Biaxial strain in the plane normal to [001] and the pressure of CsLiWO4 (I-4)

Calculations with PBEsol in the unnamed code are used to find the biaxial strain in the plane normal to [001] at which CsLiWO4 (I-4) attains a pressure of 0.80 GPa, to within 0.10 GPa. Calculations are available only at the settings -3.96, -2.52, -0.55 and +3.66 %.

The opening run is made at +3.66 % and gives -0.88 GPa.
Physical reasoning fixes the next step. The present value is too low, and stretching a crystal lowers the pressure in it, so the search continues with -0.55 %, giving 0.18 GPa.
The last two runs, joined by a straight line, point to roughly -3.0 %. At -2.52 %, the closest setting that can be used, the result is 0.86 GPa.
The result therefore matches the target of 0.80 GPa within the tolerance, and no further runs are needed.